## Which of the films with (010) faces that contain nitrogen has the wanted work function?

Among 14 films with (010) faces that contain nitrogen, we want one whose work function is 2.405 eV, within 0.100 eV. The work function comes from PBE calculations in Quantum ESPRESSO 7.5, one crystal at a time. For each candidate, the mean nearest-neighbour distance is known from earlier work. Here are the values.

```
candidate       crystal structure    film  mean nearest-neighbour distance (Å)
Nb5VN3(010)                    Cm  13.7 Å                               2.0774
Zr2TiNbN4(010)               C2/m   6.3 Å                               2.0680
ZrTiCrN3(010)                Imm2   6.6 Å                               2.0966
ZrHfTiN3(010)                Imm2   6.7 Å                               2.1627
Sc3InN4(010)                 C2/m   4.9 Å                               2.1883
Nb3CN2(010)                  Immm   4.4 Å                               2.1541
Hf2Ti2CN(010)                Cmmm   3.8 Å                               2.1378
InAlN2(010)                Pmn2_1   5.9 Å                               1.9491
ZrTi3N4(010)                 C2/m   4.6 Å                               2.0498
Zr2HfCN2(010)                Imm2   9.2 Å                               2.2087
WMo3N2(010)                  Imm2   8.5 Å                               2.0812
Ta3CN2(010)                  Amm2  13.8 Å                               2.0673
VBiN2F2(010)                 Cmmm   3.8 Å                               1.9925
Y2ScInN4(010)                  Cm   5.1 Å                               2.2000
```

Earlier results for films with (010) faces that contain nitrogen show a pattern. Those with a larger mean nearest-neighbour distance mostly have a smaller work function. This guides our choice.

First we calculate WMo3N2(010). Its work function is 4.003 eV. Too high. We move to a larger mean nearest-neighbour distance and choose Zr2HfCN2(010), whose mean nearest-neighbour distance is 2.2087 Å. The result is 2.469 eV. The search ends here, after two runs. This is the crystal we looked for.